**Pb (diamond): adjusting the volume per atom to set the pressure**

The question is at which volume per atom the pressure of Pb (diamond) reaches −1.5 GPa, within 0.2 GPa. I answered it with revPBE calculations in VASP 6.6.1. We can run the calculations at 40.031, 40.672, 41.851, 43.67, 45.492, 49.129 and 50.949 Å³ and at no other setting.

The first run, at 45.492 Å³, gives −0.1 GPa. So far the value is too high. The next setting follows from the fact that a smaller volume means a higher pressure, which points to 50.949 Å³. Its result is −2.0 GPa. The straight line through the two most recent points crosses the target at about 49.51 Å³. Running at 49.129 Å³, the nearest option, gives −1.5 GPa. The value is acceptably close to −1.5 GPa, so no further runs are needed.